Our task is to find, among 15 crystals that contain bromine, a crystal with a formation energy of −2.5504 eV/atom, within 0.0800 eV/atom. Each candidate gets its own rev-vdW-DF2 calculation in CP2K. We start with what we have, the mean atomic mass of every candidate:

```json
[
  {"candidate": "K3BaSe2Br (P4/mmm)", "mean atomic mass (u)": 70},
  {"candidate": "CsRbCd2Br6 (Fm-3m)", "mean atomic mass (u)": 92},
  {"candidate": "Cs4Sn4Br5Cl7 (Pm)", "mean atomic mass (u)": 83},
  {"candidate": "NaBr (rock salt)", "mean atomic mass (u)": 51},
  {"candidate": "Cs2GeSnBr2Cl4 (I4/mmm)", "mean atomic mass (u)": 76},
  {"candidate": "NbBrN (P3m1)", "mean atomic mass (u)": 62},
  {"candidate": "Ga2AsBr (Pmn2_1)", "mean atomic mass (u)": 74},
  {"candidate": "Bi2Se2IBr (Pmn2_1)", "mean atomic mass (u)": 130},
  {"candidate": "SrCaBr3Cl (R3m)", "mean atomic mass (u)": 67},
  {"candidate": "ZrBr (R-3m)", "mean atomic mass (u)": 86},
  {"candidate": "SrCaBrCl3 (R3m)", "mean atomic mass (u)": 52},
  {"candidate": "Cs4Sn4BrCl11 (Pm)", "mean atomic mass (u)": 74},
  {"candidate": "SrCaBrN (P2/m)", "mean atomic mass (u)": 55},
  {"candidate": "Cs2PdI2Br4 (I4/mmm)", "mean atomic mass (u)": 105},
  {"candidate": "WAsBr (P-6m2)", "mean atomic mass (u)": 113}
]
```

If we look at earlier results for crystals that contain bromine, a higher mean atomic mass mostly comes with a higher formation energy. We choose the next candidate with that in mind.

The first candidate is Cs4Sn4Br5Cl7, which gives −1.6077 eV/atom.

Too high. We move to a lower mean atomic mass and take SrCaBrCl3, whose mean atomic mass is 52 u. It gives −2.5730 eV/atom.

So this is the crystal we are looking for, and we stop after two runs.